**Searching crystals of space group Pm for a crystal with a wanted maximum zone-centre phonon frequency without LO shift**

Which of 12 crystals of space group Pm has a maximum zone-centre phonon frequency without LO shift of 254.0 cm⁻¹, within 20.0 cm⁻¹? We calculate the maximum zone-centre phonon frequency without LO shift one candidate at a time with PET-OMat-S in UPET. The mean atomic mass is already known for each candidate and is listed below.

```json
[
  {"candidate": "ZrSiGe4Sn2", "mean atomic mass (u)": 80.9},
  {"candidate": "Ni2PtRuGe4", "mean atomic mass (u)": 88.0},
  {"candidate": "AlIn2AsN2", "mean atomic mass (u)": 59.9},
  {"candidate": "VGeN2F2", "mean atomic mass (u)": 31.6},
  {"candidate": "Ta2VMoP4", "mean atomic mass (u)": 79.1},
  {"candidate": "Hf2Ti2VSi3", "mean atomic mass (u)": 73.5},
  {"candidate": "AlGa2BiP4", "mean atomic mass (u)": 62.4},
  {"candidate": "Ti2Pt2Si3Ge", "mean atomic mass (u)": 80.3},
  {"candidate": "IrRu7Si6Ge2", "mean atomic mass (u)": 75.8},
  {"candidate": "Ti5Nb2NiSi8", "mean atomic mass (u)": 44.3},
  {"candidate": "CrW3CN3", "mean atomic mass (u)": 82.2},
  {"candidate": "Co10NiPt5", "mean atomic mass (u)": 101.5}
]
```

In earlier results for crystals of space group Pm, candidates with a higher mean atomic mass were mostly those with a lower maximum zone-centre phonon frequency without LO shift. This informs which one we try next.

Starting with IrRu7Si6Ge2, we obtain a maximum zone-centre phonon frequency without LO shift of 406.2 cm⁻¹.

To bring the value down, the search moves to a higher mean atomic mass and takes Ni2PtRuGe4 (88.0 u), which gives 258.1 cm⁻¹.

With this result the crystal meets the target of 254.0 cm⁻¹, and we stop after two runs.